At which biaxial strain in the (001) plane does the effective hole mass of TiWO5 (Pmn2_1) reach 2.33 mₑ, within 0.01 mₑ? We answer this with a series of PBE calculations in the unnamed code. Only the settings -0.8, 0, +0.8 and +1.6 % were available for the calculations, and any answer must be drawn from them.

We begin at 0 %, which yields 2.35 mₑ. The result lies above the target, and with only one run the direction is unknown, so a second run follows at -0.8 %, giving 2.47 mₑ. The direction was wrong, so the next run is placed on the other side, at +0.8 %, and gives 2.33 mₑ. The result falls within the tolerance, which ends the search after three runs.

Each run described in this section appears in the table below, arranged in the order in which it was made.

```
strain (%)  hole mass (mₑ)
0                     2.35
-0.8                  2.47
0.8                   2.33
```